**Choice of the pressure for a prescribed mean nearest-neighbour distance of Ge4SnTe5 (I4/mmm)**

At which pressure does Ge4SnTe5 (I4/mmm) attain a mean nearest-neighbour distance of 2.9021 Å (tolerance 0.0040 Å)? This is addressed with PBEsol calculations performed in CP2K 2026.2. Calculations are available only at the following settings: 0, 2, 4 and 6 GPa.

An initial run at 0 GPa gives 2.9837 Å. The current value is too high. Since pressure usually brings the atoms closer together, the next run uses 4 GPa and gives 2.9252 Å.

A straight line through the last two runs reaches the target at about 5.6 GPa. The nearest available setting, 6 GPa, gives 2.9009 Å. This agrees with the target within the tolerance. The search ends after three runs.

The complete run sequence, in order of execution, is given below.

| pressure (GPa) | mean nearest-neighbour distance (Å) |
|---|---|
| 0 | 2.9837 |
| 4 | 2.9252 |
| 6 | 2.9009 |